### Finding the biaxial strain in the (0001) plane at which HfSi2GeO8 (P3) reaches a wanted density

This search targets a density of 3.28 g/cm³ (within 0.01 g/cm³) for HfSi2GeO8 (P3), varying the biaxial strain in the (0001) plane. All runs use r2SCAN in VASP. Runs can be performed at -1.6, -0.8, 0, +0.8 and +1.6 %, but not at any intermediate setting.

Our first run is at 0 % and gives 3.24 g/cm³. Given that stretching a crystal usually lowers its density, we step from a result that is too low to -1.6 %. There we find 3.33 g/cm³. A straight line through the last two runs reaches the target at about -0.71 %. The nearest available setting, -0.8 %, gives 3.28 g/cm³. This matches the target of 3.28 g/cm³ within the tolerance, so the search ends.